Here we want to know what pressure brings the volume per atom of ZrPCl (P-4m2) to 19.87 Å³, within a tolerance of 0.02 Å³. Each step is a calculation with LDA using Quantum ESPRESSO 7.5. In this tutorial, the only settings we can run are 0, 0.5, 1 and 2 GPa.

Starting at 0 GPa, the result is 20.29 Å³.

So far the value is too high. Since pressure lowers the volume per atom, the next setting should lie on the side this points to, so we try 0.5 GPa. It gives 20.19 Å³.

From the last two runs, a linear estimate puts the target at roughly 2.10 GPa. We take 2 GPa, the nearest available setting, and obtain 19.88 Å³.

Here the result matches the target of 19.87 Å³ within the tolerance, and the search ends.

Below, each run from the steps above appears once, in the same order as in the text.

| pressure (GPa) | volume per atom (Å³) |
|---|---|
| 0 | 20.29 |
| 0.5 | 20.19 |
| 2 | 19.88 |